Finding the biaxial strain in the (100) plane that gives Nb2O5 (C2/m) a target minimum direct gap

For Nb2O5 (C2/m), find the biaxial strain in the (100) plane that gives a minimum direct gap of 2.80 eV, to within 0.01 eV. You compute each setting with LDA in SIESTA 5.4.2. The structures come from an earlier relaxation with HSE06, not with the method used here. For this task, you pick your runs from -1.5, -0.75, 0, +0.75 and +1.5 % and from nothing else.

At 0 %, the first calculation yields 2.85 eV.

That is too high, and one run does not show which way to go, so the second run uses −1.5 %. It gives 2.74 eV.

A straight line through the last two runs reaches the target at about −0.68 %. The nearest available setting is −0.75 %, which gives 2.80 eV.

That meets the target within the tolerance. The search ends here, after three runs.

Here are all the runs so far, listed in the order in which they were done.

```
strain (%)  minimum direct gap (eV)
0                              2.85
−1.5                           2.74
−0.75                          2.80
```